At what pressure does the minimum direct gap of MgSc2GeO6 (P2_1/c) come to 6.645 eV, within 0.010 eV? Calculations with HSE06 in the unnamed plane-wave code provide the answer. The geometry of each crystal comes from a prior relaxation with r2SCAN. I could run the calculations only at the following settings: 0, 5, 10 and 15 GPa.

My first calculation was made at 0 GPa and gave 6.353 eV.

Since the first result, taken at the outermost setting, was too low, only one direction was left to explore. The next run used 10 GPa and returned 6.559 eV.

From a straight line through the previous two runs, I estimated about 14.2 GPa. The nearest setting available was 15 GPa, where the value came out as 6.645 eV.

This is within the tolerance, so the search ended there after three runs.